Which of 11 crystals of space group P-1 has a maximum zone-centre phonon frequency without LO shift of 204.47 cm⁻¹, to within 30.00 cm⁻¹? The maximum zone-centre phonon frequency without LO shift is calculated with PET-OMAD-S in UPET, one candidate at a time.

For every candidate the mean atomic mass is known beforehand, as listed here.

```
candidate	mean atomic mass (u)
TaVSe5	90
SrC2	37
Sb4Te3Se3	111
Tl2SnSe3	127
ScV2GaO8	29
CuIr	128
ReSb4	135
WSe3	105
La3GeI5	125
La3SiI5	120
V2GaBiO8	42
```

In earlier results for crystals of space group P-1, those with a higher mean atomic mass have mostly had a lower maximum zone-centre phonon frequency without LO shift, so we choose candidates with this in mind. Take WSe3 first. Its calculated maximum zone-centre phonon frequency without LO shift is 285.48 cm⁻¹. To bring the value down, we move to Sb4Te3Se3, whose mean atomic mass of 111 u is higher. Its result is 178.64 cm⁻¹. So this is the crystal we were seeking, and no further candidates need be examined.